I looked for a crystal with a surface energy of 0.9 J/m², within 0.1 J/m², among 11 films with (10-10) faces, working through them one at a time with PET-OMAD-S+D3(BJ) in UPET. For each candidate, the mean nearest-neighbour distance is known from earlier calculations. Here they are:

| candidate | crystal structure | film | mean nearest-neighbour distance (Å) |
|---|---|---|---|
| InCuO2(10-10) | R-3m | 3.8 Å | 1.905 |
| GaAlN2(10-10) | R-3m | 4.3 Å | 1.840 |
| Al6SbAs3P2(10-10) | P31m | 6.0 Å | 2.381 |
| Mg2ZnO3(10-10) | P-3m1 | 7.8 Å | 1.959 |
| ZnO(10-10) | wurtzite | 8.4 Å | 1.896 |
| AlGa5N6(10-10) | P31m | 4.8 Å | 1.858 |
| ZnS(10-10) | wurtzite | 16.4 Å | 2.270 |
| GaAs(10-10) | wurtzite | 10.3 Å | 2.404 |
| AlInO3(10-10) | P6_3/mmc | 8.5 Å | 1.902 |
| SrNiO3(10-10) | P6_3mc | 9.3 Å | 1.993 |
| ScGaN2(10-10) | R-3m | 4.5 Å | 1.924 |

Earlier results for films with (10-10) faces show that those with a larger mean nearest-neighbour distance mostly have a lower surface energy, and I used this to guide the choice. To begin with I took ZnS(10-10), which gave 0.7 J/m². The value fell short, so I went on to SrNiO3(10-10), whose mean nearest-neighbour distance of 1.993 Å is smaller. It came out at 1.0 J/m². This is therefore the crystal the search was meant to find, reached after two runs.